The aim of this numerical experiment is to find the share of In replaced by Ga at which the maximum zone-centre vibration frequency of In8SbAsP6 (Cm) reaches 354 cm⁻¹, within 2 cm⁻¹, using MACE-MPA-0 calculations in MACE 0.3.16. The setup permits computations at 25, 62.5, 75 and 100 %, and no further settings are included in the series.

A first calculation at 75 % gives a value of 351 cm⁻¹.

Since the value is too low and a single point cannot indicate which way to proceed, a second run at 25 % follows. It gives 335 cm⁻¹.

The last step went the wrong way, so the next run is made on the other side, at 100 %, and gives 359 cm⁻¹.

The search ends without a setting that satisfies the tolerance. Settings 75 % and 100 % are neighbours and their results enclose the target of 354 cm⁻¹, yet both miss it by more than allowed. Interpolating linearly between them places the target near 84 %, while the closest actual result, 351 cm⁻¹, belongs to 75 %.